Finding the pressure at which PtS (P4_2/mmc) reaches a target change in volume per atom

The question here is at which pressure the change in volume per atom of PtS (P4_2/mmc) reaches -3.380 %, within 0.200 %. Calculations with PBEsol in Quantum ESPRESSO 7.5 are used to answer it. Only the settings 2.5, 5, 7.5 and 10 GPa were available for the runs.

The first run, at 2.5 GPa, gives -1.718 %.

A value that is too high at an end of the range leaves just one direction to go. So the search moves to 7.5 GPa. This run gives -4.783 %.

Drawing a straight line through the last two results puts the target at about 5.2 GPa, so the next run is at 5 GPa, the nearest setting available. It gives -3.305 %.

Since this result is close enough to the target of -3.380 %, the search ends.